**Screening crystals of space group I4/mmm for a target density**

The aim is to find, among 14 crystals of space group I4/mmm, a crystal whose density is within 0.50 g/cm³ of 5.88 g/cm³. Each candidate is calculated in turn with PBEsol in VASP. The known mean atomic mass of the candidates is as follows:

```
candidate    mean atomic mass (u)
Rb                             85
CrRe2MoO12                     45
LuNi2SiB2                      57
Ti2Zn                          54
Mn2CoNi12Pt                    67
La2CrO4                        56
YIn2BN4                        48
Li3ICl2                        36
AlCu5Hg2                       93
Co3NiSi8                       38
CaRh2Ge2                       78
TaGa3                          98
Au3Sn                         177
Hf2Au                         185
```

Earlier results for crystals of space group I4/mmm show that those with a higher mean atomic mass mostly have a higher density, which guides the choice.

The search begins with La2CrO4, with a density of 7.23 g/cm³. Too high. The next candidate has a lower mean atomic mass: Co3NiSi8, at 38 u, gives 5.07 g/cm³. A straight line through the last two results puts the target at a mean atomic mass of about 45 u. Of those left, CrRe2MoO12 (45 u) comes nearest and gives 5.70 g/cm³. This result is within tolerance of the target, so this is the crystal sought.